Finding the biaxial strain in the (0001) plane that gives Hf3N2 (R-3m) a wanted density

Calculations with rev-vdW-DF2 in CP2K 2026.2 are used to determine the biaxial strain in the (0001) plane at which the density of Hf3N2 (R-3m) comes to 13.97 g/cm³, within a tolerance of 0.04 g/cm³. Runs can be made at -2, -1, 0, +1 and +2 %, but not at values in between or beyond these.

We begin at 0 %, where the calculation yields 13.57 g/cm³. The result up to this point is too low. It is known that stretching a crystal usually lowers its density, so the setting has to be shifted accordingly, and with −2 % the calculation gives 13.96 g/cm³. This lies within the tolerance of the target, so the search ends here.